Using LAK in VASP, we look for the share of Cu replaced by Ag at which the density of states near the Fermi level of ScHfCu2 (P4/mmm) comes to 0.923 states/eV per atom, with a tolerance of 0.007 states/eV per atom. Before these calculations, we relax the crystal structures with PBEsol. The calculations are possible at 0, 25, 75 and 100 % and at no other setting.

We start at 25 % and obtain 0.847 states/eV per atom. The result falls short of the target. To find the direction, we need a second run, and at 0 % it gives 0.816 states/eV per atom. A straight line through the last two runs reaches the target at about 86 %. The nearest available setting is 75 %, which gives 0.923 states/eV per atom. The result falls within the tolerance, so no further run is needed.